This brief looks among 17 crystals that contain magnesium for one with a band gap of 5.7 eV, with a tolerance of 0.2 eV. Runs use G0W0@PBE in VASP 6.6.1, one candidate at a time. The geometries come from an earlier relaxation with r2SCAN. For guidance, here is the mean atomic mass of each candidate, known beforehand.

<table>
<tr><th>candidate</th><th>structure</th><th>mean atomic mass (u)</th></tr>
<tr><td>MgScSe2I</td><td>I-4m2</td><td>70.8</td></tr>
<tr><td>SrMg2BiSb</td><td>P3m1</td><td>93.4</td></tr>
<tr><td>MgZn2CdO4</td><td>Pm</td><td>41.4</td></tr>
<tr><td>MgO</td><td>rock salt</td><td>20.2</td></tr>
<tr><td>Mg3Sb2</td><td>P-3m1</td><td>63.3</td></tr>
<tr><td>Mg2Sn</td><td>antifluorite</td><td>55.8</td></tr>
<tr><td>Mg2Hg2SeS3</td><td>P3m1</td><td>78.1</td></tr>
<tr><td>MgZrO3</td><td>cubic perovskite</td><td>32.7</td></tr>
<tr><td>Mg2ZnO3</td><td>P-3m1</td><td>27.0</td></tr>
<tr><td>BaMg2Bi2</td><td>P-3m1</td><td>120.8</td></tr>
<tr><td>MgInBiH6</td><td>P3m1</td><td>39.4</td></tr>
<tr><td>MgH2</td><td>rutile</td><td>8.8</td></tr>
<tr><td>CsMgBiH6</td><td>P3m1</td><td>41.4</td></tr>
<tr><td>MgHfZnSnO6</td><td>R3</td><td>48.3</td></tr>
<tr><td>MgAlGaSe4</td><td>I-4</td><td>62.4</td></tr>
<tr><td>MgBe2N2</td><td>P-3m1</td><td>14.1</td></tr>
<tr><td>Mg5PbSe3S3</td><td>Cm</td><td>55.2</td></tr>
</table>

I rely on a trend from earlier results for crystals that contain magnesium: those whose mean atomic mass is higher mostly have a band gap that is smaller. The first candidate is Mg3Sb2, and its band gap comes out as 0.6 eV. That is too low, so I turn to a crystal with a lower mean atomic mass: MgH2, at 8.8 u. It gives 5.8 eV. This crystal fits the requirement. Search complete.